The aim was to identify the biaxial strain in the (0001) plane at which YScGaN3 (P3m1) has a mean nearest-neighbour distance of 2.228 Å, within 0.001 Å. To this end, PBEsol calculations were carried out with Quantum ESPRESSO. Only the settings -2.25, -1.5, -0.75 and 0 % could be sampled in the calculations.

The search was started at −1.5 %, where 2.219 Å was found. The value obtained so far was too low. Since stretching a crystal usually moves its atoms apart, the search moved to −0.75 %, which gave 2.228 Å. This is within the tolerance, and the search was therefore ended.